Which of 14 crystals of space group P3m1 has an elastic constant C11 of 85.8 GPa, within 6.0 GPa? To answer this, the elastic constant C11 is computed with MACE-MPA-0+D3(BJ), using MACE 0.3.16, for one candidate at a time. Earlier calculations give the formation energy of each candidate, as listed in the following table.

```json
[
  {"candidate": "Sn2SeS3", "formation energy (eV/atom)": -0.51},
  {"candidate": "AlIn7Te2Se3S3", "formation energy (eV/atom)": -0.48},
  {"candidate": "ScAl2InN4", "formation energy (eV/atom)": -1.15},
  {"candidate": "GaIn3Te4", "formation energy (eV/atom)": -0.28},
  {"candidate": "GaIn3Te2SeS", "formation energy (eV/atom)": -0.39},
  {"candidate": "CuSbPBr", "formation energy (eV/atom)": -0.17},
  {"candidate": "CuSbPI", "formation energy (eV/atom)": -0.08},
  {"candidate": "CdHgTeSe", "formation energy (eV/atom)": -0.28},
  {"candidate": "TiSnS4", "formation energy (eV/atom)": -0.93},
  {"candidate": "SnSeS", "formation energy (eV/atom)": -0.47},
  {"candidate": "BaSiN2", "formation energy (eV/atom)": -0.35},
  {"candidate": "CuSbPCl", "formation energy (eV/atom)": -0.22},
  {"candidate": "Ga8Te2Se3S3", "formation energy (eV/atom)": -0.54},
  {"candidate": "SiPbN2", "formation energy (eV/atom)": -0.27}
]
```

Earlier results for crystals of space group P3m1 indicate that the formation energy and the elastic constant C11 mostly move in opposite directions. Candidates with a higher formation energy are therefore expected to have a lower elastic constant C11.

Starting with AlIn7Te2Se3S3, the search obtains an elastic constant C11 of 61.0 GPa.

Since the result is below the target, a crystal with a lower formation energy is chosen next. This is Ga8Te2Se3S3, whose formation energy is -0.54 eV/atom, and its result is 73.3 GPa.

This is too low, so the next candidate should have a lower formation energy: TiSnS4, with -0.93 eV/atom. It gives 139.7 GPa.

The search ended without a match. Judging from the results so far and the rule that guided the search, the sought crystal should have a formation energy between -0.93 eV/atom and -0.54 eV/atom, but none of the untried candidates falls in that range. The closest result, 73.3 GPa, belonged to Ga8Te2Se3S3.